Target: a longitudinal speed of sound of 3.113 km/s, within 0.100 km/s. Candidates: 12 crystals of space group P-42_1m. Method: PET-OMat-S in UPET, one candidate per run.

Each candidate's mean atomic mass is known in advance and listed below.

```
candidate     mean atomic mass (u)
HfVO4                           49
TiSnO4                          38
Ta2VO6                          57
NaGe5                           64
TaVO4                           49
Ag3Se2                          96
HfTaO4                          71
NaSi5                           27
TaNbO4                          56
MnCu2SnSe2S2                    65
RuWO4                           58
NbVO4                           35
```

Among crystals of space group P-42_1m, earlier results link a higher mean atomic mass to a lower longitudinal speed of sound in most cases. The search uses this.

The first run, on Ta2VO6, yields 6.127 km/s. The value exceeds the target, which points to a higher mean atomic mass. Ag3Se2, with 96 u, gives 3.153 km/s. The search ends here. This crystal meets the target of 3.113 km/s.